The goal here is to find, among 12 crystals with the wurtzite structure, one with an isotopically pure lattice thermal conductivity at 300 K of 349.2 W/(m K), within 20.0 W/(m K). Candidates were calculated one after another with PET-OMAD-S in UPET.

The table lists the transverse speed of sound of the candidates, as obtained in earlier calculations.

\begin{tabular}{lr}
\hline
candidate & transverse speed of sound (km/s) \\
\hline
CdS & 1.9 \\
AlAs & 3.1 \\
BN & 10.1 \\
SiC & 7.6 \\
CdTe & 1.5 \\
MgSe & 1.9 \\
ZnTe & 2.0 \\
BeO & 6.9 \\
BeTe & 2.8 \\
GaAs & 2.6 \\
AlP & 4.1 \\
BP & 6.8 \\
\hline
\end{tabular}

Within crystals with the wurtzite structure, the transverse speed of sound and the isotopically pure lattice thermal conductivity at 300 K have mostly risen together in earlier results: a higher transverse speed of sound, a higher isotopically pure lattice thermal conductivity at 300 K. That helps decide where to look. First in line is AlP. Its isotopically pure lattice thermal conductivity at 300 K is 73.2 W/(m K). Too low, so we looked for a higher transverse speed of sound. The choice is BeO, whose transverse speed of sound is 6.9 km/s, and the result is 353.6 W/(m K). This crystal is the one we were looking for, so the search stops here.